Finding a target effective hole mass among crystals of space group I-42m

Which of 8 crystals of space group I-42m has an effective hole mass of 0.168 mₑ, within 0.020 mₑ? The effective hole mass is calculated for one candidate at a time with TASK in GPAW. Geometries were taken from a prior relaxation with r2SCAN. Earlier calculations give the band gap of each candidate:

```
candidate,band gap (eV)
MgAg2SnS4,1.668
Ga2CdSiAs4,1.341
NaGa2CuTe4,0.604
In2CdSnP4,1.550
Ga2CdGeAs4,0.932
Mg2InAgS4,3.193
Ga2CdSnAs4,0.711
In2CdSnAs4,0.475
```

Earlier results for crystals of space group I-42m show that those with a larger band gap mostly have a larger effective hole mass. This guides the choice.

The first candidate is Ga2CdSnAs4, with a calculated effective hole mass of 0.108 mₑ.

The result falls short of the target. Next is a crystal with a larger band gap, Ga2CdGeAs4 (0.932 eV), which gives 0.160 mₑ.

The target value 0.168 mₑ is met by this crystal, and the search stops.